The uniaxial stress of Au2WS4 (P-42m) was to be brought to 1.4 GPa, within 0.1 GPa, by choosing the strain along [110] under uniaxial stress. Each run used PET-OMat-S+D3(BJ) in UPET. Runs were possible only at -3, -1.5, +1.5 and +3 %.

A first calculation at -3 % returned -1.3 GPa. The last value came out too low. As more stretching needs more tensile stress, the appropriate side was clear, and +1.5 % produced 0.6 GPa. From a straight line through the last two points, the target lay at about +3.4 %. A run at the nearest available setting, +3 %, returned 1.4 GPa. This was within the tolerance, and the search for 1.4 GPa ended after three runs.